Screening crystals of space group Imm2 for a specified minimum optical phonon frequency

For 9 crystals of space group Imm2, the aim was to find one with a minimum optical phonon frequency of 166 cm⁻¹, within 4 cm⁻¹. The minimum optical phonon frequency was obtained one candidate at a time, with PBE in the unnamed code.

From earlier calculations, the following values of bulk modulus are available for the candidates:

\begin{tabular}{lr}
\hline
candidate & bulk modulus (GPa) \\
\hline
ZnCd4Te5 & 36.39 \\
Al5AsP4 & 79.41 \\
GaIn2As2P & 55.38 \\
TiTaN2 & 290.90 \\
AlGaInAs3 & 58.24 \\
Ta2AsP & 189.29 \\
ZnCd4Se5 & 46.55 \\
ZnCd4S5 & 55.79 \\
TaVN2 & 325.52 \\
\hline
\end{tabular}

Earlier results for crystals of space group Imm2 show that those with a higher bulk modulus mostly have a higher minimum optical phonon frequency, and this was used to guide the choice of candidates.

1. The first candidate taken was Al5AsP4, and its minimum optical phonon frequency came out as 90 cm⁻¹.
2. Too low a result was obtained, and the next candidate, TiTaN2, was picked for its higher bulk modulus of 290.90 GPa. Its result is 140 cm⁻¹.
3. To bring the result up, TaVN2 was taken next, as its bulk modulus of 325.52 GPa is higher. It gave 166 cm⁻¹.

This lies within the tolerance, and the search was stopped after three runs, with this crystal as the result.